**Picking one of the crystals that contain silver by its density**

This page tracks a search through 8 crystals that contain silver for a density of 10.0 g/cm³ within 0.3 g/cm³, with each candidate calculated separately in LAMMPS at the EAM level.

Below, each candidate is shown with its mean atomic mass, known beforehand.

```
candidate         mean atomic mass (u)
Ag3Pb (Fm-3m)                   132.70
CoCu6Ag (P4/mmm)                 68.51
TiTaCu2Ag (I4mm)                 92.76
AgPt3 (Cmmm)                    173.28
Ag2Au2Pt (P2/m)                 160.95
Ni2AgAu (Pmm2)                  105.56
Ag3Pd (Pnnm)                    107.51
CoCuAg2 (P4/mmm)                 84.55
```

The choice is guided by a pattern seen in earlier results for crystals that contain silver: a higher mean atomic mass mostly comes with a higher density. The search begins with Ag3Pb, at 10.9 g/cm³. The target lies below this value. The next crystal should have a lower mean atomic mass, and Ni2AgAu, at 105.56 u, is chosen. Its result is 12.2 g/cm³. Contrary to the rule of thumb, Ni2AgAu takes us further from the target, which shows that the mean atomic mass alone does not decide the outcome. We carry on from here. Because the result is too high, we choose CoCuAg2 next, whose mean atomic mass of 84.55 u is lower. Its value is 9.6 g/cm³. Fitting a straight line through the two most recent results gives a mean atomic mass of about 87.78 u, and the nearest remaining candidate, TiTaCu2Ag at 92.76 u, yields 10.1 g/cm³. That matches the target of 10.0 g/cm³ closely enough, and this crystal is the one the search was after.